**A screen of crystals that contain antimony for a chosen minimum direct gap**

Here the aim was a minimum direct gap of 1.13 eV, within 0.07 eV, among 15 crystals that contain antimony. Each candidate was calculated in turn at the LDA level in GPAW. All calculations were performed on structures relaxed beforehand with PBE+D3(BJ). Known values of the mean atomic mass for all candidates are given in the following table.

\begin{tabular}{lr}
\hline
candidate & mean atomic mass (u) \\
\hline
BiSbS3 (C2/m) & 85.4 \\
LiSbNF (R3m) & 40.4 \\
SbAsTeSe2 (R3m) & 96.4 \\
AgSbBr2F2 (Pmn2\_1) & 71.2 \\
ScBi2SbTe4Se2 (Pm) & 125.3 \\
CuSbCl4 (P2/m) & 54.5 \\
AlSb2AsP2 (Cm) & 67.9 \\
NaSbBr2Cl2 (Pm) & 62.6 \\
SbAsTe2S (R3m) & 96.8 \\
Bi3SbTe6 (Cm) & 151.4 \\
AgSbBr4 (P2/m) & 91.5 \\
Bi2Sb2Te5S (Pm) & 133.2 \\
CuSbCl4 (C2/m) & 54.5 \\
BiSbSe2I2 (Pmc2\_1) & 123.7 \\
Bi2Sb2Te4SeS (Cm) & 128.3 \\
\hline
\end{tabular}

In earlier results for crystals that contain antimony, those with a higher mean atomic mass were mostly found to have a smaller minimum direct gap, and the candidates were selected accordingly.

Starting with AlSb2AsP2, we obtain a minimum direct gap of 0.45 eV. Next, LiSbNF was chosen for its lower mean atomic mass of 40.4 u, since the previous value was too low. It yields 2.13 eV. Being too high, the value calls for a higher mean atomic mass. For NaSbBr2Cl2, with 62.6 u, the result is 2.02 eV. With the results in hand and the search rule applied, the wanted crystal is expected to have a mean atomic mass between 62.6 u and 67.9 u. Among the candidates not yet tried, none lies in that range, and the search therefore ends here. The closest value was found for AlSb2AsP2, namely 0.45 eV.